Screening crystals that contain germanium for a target effective hole mass

The question is which of 12 crystals that contain germanium reaches an effective hole mass of 0.779 mₑ, within 0.040 mₑ. Each candidate is calculated in turn, with PBE in CP2K. These calculations start from structures relaxed with another method, rev-vdW-DF2. For each candidate, earlier calculations provide the minimum direct gap. These values are listed below.

\begin{tabular}{lr}
\hline
candidate & minimum direct gap (eV) \\
\hline
Sc2Ge2Se5 (P-3m1) & 0.769 \\
GeSnS2 (Pmn2\_1) & 1.169 \\
Ge3SnSe4 (Pm) & 0.818 \\
GeF2 (P2\_12\_12\_1) & 4.412 \\
SrGeS2 (Pmc2\_1) & 0.982 \\
ScGe2SbTe5 (P3m1) & 0.415 \\
GeBi2Te4 (R-3m) & 0.495 \\
YGe2SbTe5 (P3m1) & 0.548 \\
ZnCdGe2O4 (Cm) & 1.956 \\
Ge3SnO4 (Pm) & 1.641 \\
GePbO2 (P4mm) & 1.781 \\
Sc2Ge2S5 (P-3m1) & 0.940 \\
\hline
\end{tabular}

For crystals that contain germanium, earlier results link minimum direct gap and effective hole mass. A larger minimum direct gap mostly comes with a larger effective hole mass. The choice below follows this.

First candidate: YGe2SbTe5. Its effective hole mass comes out at 0.159 mₑ. The result is too low. Next is a crystal with a larger minimum direct gap: Ge3SnO4, with 1.641 eV. It gives 0.577 mₑ. A linear estimate places the target near a minimum direct gap of 2.169 eV. The next candidate is ZnCdGe2O4 (1.956 eV), the closest of those remaining, with a result of 0.775 mₑ. It matches 0.779 mₑ within the tolerance. The search ends with this crystal.